The surface energy of films with (11-20) faces: a screening

The task: among 12 films with (11-20) faces, find a crystal with a surface energy of 2.154 J/m², within 0.070 J/m². GPAW 26.7.0 with LDA calculates one candidate after another. We know the mean nearest-neighbour distance of each candidate from earlier calculations, and the table shows these values.

| candidate | crystal structure | film | mean nearest-neighbour distance (Å) |
|---|---|---|---|
| InAs(11-20) | wurtzite | 6.4 Å | 2.5929 |
| BaSi2(11-20) | P6/mmm | 10.2 Å | 2.7048 |
| Sr2CaF6(11-20) | P-3m1 | 7.9 Å | 2.3176 |
| BeGeAs2(11-20) | R3m | 3.8 Å | 2.2265 |
| Co2NiGe2(11-20) | P3m1 | 7.7 Å | 2.3137 |
| ZnGaNiBi(11-20) | P3m1 | 8.1 Å | 2.4168 |
| AlAs(11-20) | wurtzite | 18.0 Å | 2.4229 |
| ZrB2(11-20) | P6/mmm | 7.8 Å | 1.9844 |
| Pb3SeS2(11-20) | P-3m1 | 8.4 Å | 2.7197 |
| Zn2AsBr(11-20) | R3m | 4.1 Å | 2.3365 |
| ZnPd(11-20) | R-3m | 4.2 Å | 2.5405 |
| GaAlAs2(11-20) | R3m | 6.0 Å | 2.4292 |

Among films with (11-20) faces, a larger mean nearest-neighbour distance mostly goes with a lower surface energy, as earlier results show. The search uses this to choose its candidates.

We begin with BaSi2(11-20) and obtain 0.558 J/m². The value falls short, so the search moves to a smaller mean nearest-neighbour distance. Sr2CaF6(11-20), at 2.3176 Å, returns 0.692 J/m². Since the value is too low, we choose ZrB2(11-20), with a smaller mean nearest-neighbour distance of 1.9844 Å. The calculation gives 3.994 J/m². A linear estimate from the last two results points to a mean nearest-neighbour distance near 2.1701 Å. The closest remaining candidate is BeGeAs2(11-20) (2.2265 Å), which yields 0.776 J/m². The search ends here without a match. The results so far, together with the rule that guides the search, place the wanted crystal at a mean nearest-neighbour distance between 1.9844 Å and 2.2265 Å, but none of the untried candidates falls in that range. The closest result is that of BeGeAs2(11-20), at 0.776 J/m².